Calculations with PET-MAD-S 1.6, run in UPET, can tell us at which biaxial strain in the (001) plane the volume per atom of HfN (zinc blende) comes to 14.97 Å³, within a tolerance of 0.03 Å³. The calculations can only be carried out at a fixed set of settings, namely -2.4, -1.2, 0, +1.2 and +2.4 %.

The first run, at 0 %, gives 14.65 Å³. It is known that stretching a crystal usually gives it more volume. Because the result obtained so far is too low, the next run uses +2.4 %, and it yields 14.95 Å³. With this, the target of 14.97 Å³ is met within the tolerance, and no further runs are needed.